You wanted to know what biaxial strain in the (0001) plane brings the density of ZnHgTeSe (R3m) to 6.34 g/cm³, give or take 0.02 g/cm³. I ran PBE calculations in the unnamed code to find out. Bear in mind that the only settings available for runs are -1.2, 0, +1.2 and +2.4 %.

Starting at 0 %, I obtained 6.55 g/cm³.

So far the value had come out too high. As stretching a crystal usually lowers its density, the sensible next step was +2.4 %, and that run gave 6.34 g/cm³. That falls within the tolerance, so no further runs were needed.